# Tuning the density of AlCuC2O6 (R-3) through the biaxial strain in the (0001) plane

The question here is which biaxial strain in the (0001) plane brings the density of AlCuC2O6 (R-3) to 3.821 g/cm³ within 0.006 g/cm³, and we address it with PBEsol in the unnamed code. Because the runs could be performed only at -1.5, -0.75, 0, +0.75 and +1.5 %, the search for the wanted value is restricted to these settings.

A first calculation at 0 % gives 3.886 g/cm³. The value so far was too high. Because stretching a crystal usually lowers its density, the next run used +0.75 %, which gave 3.855 g/cm³. A straight line through the last two runs reaches the target at about +1.57 %. The nearest available setting is +1.5 %, which gives 3.823 g/cm³. This lies within the tolerance, so the search ends here.